## Screening crystals of space group Cc by mean nearest-neighbour distance

Which of 9 crystals of space group Cc has a mean nearest-neighbour distance of 1.581 Å, within 0.040 Å? We calculated the mean nearest-neighbour distance for one candidate at a time with PET-OMat-S+D3(BJ) in UPET 0.3.1. Known values of the mean atomic mass for the candidates are as follows.

| candidate | mean atomic mass (u) |
|---|---|
| Cs3La3Si2Br4 | 99.3 |
| BiSbSe3 | 113.5 |
| SiGe5P8 | 45.6 |
| In3AsP2 | 80.2 |
| AsOF | 36.6 |
| TaNbSb2 | 129.3 |
| Al2S3 | 30.0 |
| VPO5 | 23.1 |
| GaIn2As3 | 87.4 |

The choice is guided by earlier results for crystals of space group Cc: in these, a higher mean atomic mass usually comes with a larger mean nearest-neighbour distance.

We began with TaNbSb2, which gives 2.773 Å. Too high. A lower mean atomic mass should help, so AsOF (36.6 u) comes next, giving 1.811 Å. That is too high, so next is a crystal with a lower mean atomic mass: VPO5, at 23.1 u. It gives 1.562 Å. That identifies the crystal sought, and no further candidates are needed.